### The share of Cd replaced by Hg at which CdSbS2Cl (Pnma) reaches the band gap I was after

At which share of Cd replaced by Hg does the band gap of CdSbS2Cl (Pnma) come to 1.46 eV, within 0.02 eV? I tried to answer this with PBE calculations in VASP. I could only run the calculations at 0, 25, 50, 75 and 100 %, so the answer has to come from those settings.

My first run, at 0 %, gives 1.63 eV. At the edge of the available range, the first setting gives a value above the target. The search is thus restricted to one side. Setting 50 % is tried next and yields 1.42 eV. The target lies between the results at 0 % and 50 %, so I tried 25 %, which lies between them. It gives 1.46 eV. This is within the tolerance, so the search is over.